The task is to determine the pressure that brings the minimum direct gap of GaInN2 (P3m1) to 0.75 eV ± 0.01 eV, by calculations with r2SCAN in VASP. Results can be obtained at 0, 2, 4, 6 and 8 GPa, but not at intermediate settings.

A first calculation at 0 GPa yields 0.66 eV. A value too low at the extreme setting leaves settings on one side only. Of these, 2 GPa comes next. Its result is 0.70 eV. A straight line through the last two runs reaches the target at about 4.5 GPa. The nearest available setting is 4 GPa, which gives 0.75 eV. This is within the tolerance, and the search ends.